The aim is to find the strain along [0001] under uniaxial stress at which AlGa3O6 (R3) has a minimum direct gap of 3.487 eV, within 0.008 eV. Each run is a revPBE calculation in GPAW 26.7.0. Structure relaxation was done separately, with PBEsol, before these calculations. The choice of setting is restricted to -0.75, 0, +0.75 and +1.5 %.

The first run, at -0.75 %, gives 3.539 eV.

Because the first run sat at the edge of the range and its value was too high, the search can only move in one direction. 0 % is next and yields 3.492 eV. This matches the target within tolerance. Two runs in total.